# Among crystals that contain indium, a crystal with the wanted formation energy

The task is to find, among 12 crystals that contain indium, a crystal whose formation energy lies within 0.1000 eV/atom of −0.7848 eV/atom. Candidates are calculated one after the other with SevenNet-l3i5 in SevenNet 0.13.0. The table below collects the mean nearest-neighbour distance of the candidates, as found in earlier calculations.

```
candidate,structure,mean nearest-neighbour distance (Å)
AlGaIn2Te3Se,Immm,2.8684
Al2GaInCu4O8,C2/m,1.9011
YScIn2N4,P1,2.2973
Sc4AlInN6,C2/m,2.1931
MnIn4Ni8Re3,Pm-3m,2.5707
ScAlGa2In2N6,Cm,1.9907
GaIn3As3P,Amm2,2.5457
InAuSe,P4/mmm,2.8397
AlInO3,R3c,1.9485
InCd2N,R-3m,2.5762
GaInO3,R3c,1.9991
Sc2GaInO6,P-6m2,2.0548
```

Earlier results for crystals that contain indium show that those with a larger mean nearest-neighbour distance mostly have a higher formation energy. This guides the choice of the next candidate.

The first result is that of GaInO3: −1.6666 eV/atom. This is too low, so a crystal with a larger mean nearest-neighbour distance is next: Sc4AlInN6, whose mean nearest-neighbour distance is 2.1931 Å. It gives −1.4027 eV/atom. According to a straight line through the last two results, a mean nearest-neighbour distance of about 2.6473 Å should meet the target. The closest of the remaining crystals is InCd2N, with 2.5762 Å, which gives 0.3885 eV/atom. A straight line through the last two results puts the target at a mean nearest-neighbour distance of about 2.3253 Å. Of the candidates left, YScIn2N4 comes nearest (2.2973 Å), and it gives −0.7708 eV/atom. This is the crystal sought, since its result meets the target of −0.7848 eV/atom.